To establish the share of Ti replaced by Zr that gives Ti3VC2N2 (R-3m) a lattice parameter a of 5.420 Å (tolerance 0.020 Å), a series of MACE-MPA-0 calculations was performed with MACE. Runs are available at 0, 33.3, 50, 83.3 and 100 % and at no other settings.

At 83.3 %, the initial run gave a value of 5.519 Å. The value is too high, and one point alone does not indicate the direction of the trend. A second run at 50 % gave 5.433 Å. With this value inside the tolerance, the search was concluded.